At what biaxial strain in the (010) plane is the strain normal to the plane of GaInSbAs (Pmm2) equal to -0.969 %, within 0.100 %? LDA calculations in CP2K 2026.2 give the answer. Calculations can be done at -1.5, -0.75, +0.75 and +1.5 % and at no other setting.

A run at -1.5 % yields 1.027 %. So far the result is too high. Because a crystal that is stretched in a plane usually gets thinner across it, the search moves to -0.75 %, which gives 0.497 %. A linear estimate from the last two runs puts the target near +1.32 %. The closest setting, +1.5 %, gives -0.912 %. That result is close enough to -0.969 %. The search stops after three runs.